The aim here is to find which of 11 crystals that contain niobium has a density of 5.011 g/cm³ within 0.300 g/cm³, calculating the density with MACE-MPA-0 in MACE for one candidate at a time. The candidates are listed below together with their mean atomic mass, known in advance.

\begin{tabular}{lrr}
\hline
candidate & structure & mean atomic mass (u) \\
\hline
Nb2Co3Pt3 & P-4m2 & 118.5 \\
NbCoRuMo & Pmmm & 87.2 \\
Hf2Ti2NbN5 & Imm2 & 61.6 \\
Ta5Nb2Ru7 & P4/mmm & 128.4 \\
SrSc2NbO6 & Pmc2\_1 & 36.6 \\
NbAs2 & I4/mmm & 80.9 \\
Cs2NbSbO6 & Fm-3m & 57.6 \\
NbIr3 & Cu3Au type & 167.4 \\
TiTaNb2O8 & Pmmm & 45.2 \\
NbFeO4 & P2/c & 35.5 \\
ZrNbPb2O6 & I4mm & 69.5 \\
\hline
\end{tabular}

For crystals that contain niobium, previous results indicate that the density is mostly higher when the mean atomic mass is higher, and the search made use of this.

Ta5Nb2Ru7 is taken first, and its density comes to 13.189 g/cm³.

To bring the value down, the search moves to a lower mean atomic mass and takes TiTaNb2O8 (45.2 u), which gives 6.311 g/cm³.

The value is too high, which points to a crystal with a lower mean atomic mass, and NbFeO4, whose mean atomic mass is 35.5 u, yields 5.158 g/cm³.

This is the crystal the search was looking for, so no further candidates were examined.